## Setting the density of ZrHfO4 (P-4m2) by adjusting the biaxial strain in the (001) plane

This page records a search for the biaxial strain in the (001) plane at which the density of ZrHfO4 (P-4m2) comes to 8.37 g/cm³, with a tolerance of 0.03 g/cm³. All runs use r2SCAN in VASP 6.6.1. Only the settings -3, -2, -1 and 0 % are available for runs.

We start at 0 %, which gives 8.31 g/cm³. The current value is too low. It is known that stretching a crystal usually lowers its density, so -2 % is the sensible next step. The run at -2 % gives 8.57 g/cm³. The target lies between the results at -2 % and 0 %, so the next run is at -1 %, in between. It gives 8.44 g/cm³. The target of 8.37 g/cm³ sits between the values for the adjacent settings -1 % and 0 %, and neither lies within the tolerance. The search therefore stops with no setting found. The best of the two is 0 %, at 8.31 g/cm³, and linear interpolation suggests the target would be reached at about -0.5 %.

All of the runs above are collected in the following table, in the order in which they were made.

```json
[
  {"strain (%)": 0, "density (g/cm³)": 8.31},
  {"strain (%)": -2, "density (g/cm³)": 8.57},
  {"strain (%)": -1, "density (g/cm³)": 8.44}
]
```